### Identification of a crystal with a given density among crystals of space group P2_1

The target is a density of 0.8 g/cm³, with a tolerance of 0.1 g/cm³, and the candidates are 8 crystals of space group P2_1. Their density is calculated individually with PBE in VASP 6.6.1. For all candidates the mean atomic mass is available in advance. It is listed below.

| candidate | mean atomic mass (u) |
|---|---|
| LiCl | 21 |
| Bi | 209 |
| CdS | 72 |
| MgZn3Se3S | 61 |
| Zn3Se2S | 64 |
| Na3SF | 24 |
| BeCd2S3 | 55 |
| BeH2 | 4 |

Among crystals of space group P2_1, a higher mean atomic mass has mostly gone with a higher density in earlier results, and the choice is made accordingly. The first calculation, for BeCd2S3, yields a density of 4.3 g/cm³. Being above the target, the result points to a crystal with a lower mean atomic mass. For BeH2, with 4 u, the calculation gives 0.7 g/cm³. This is the crystal that was looked for, and the search stops here.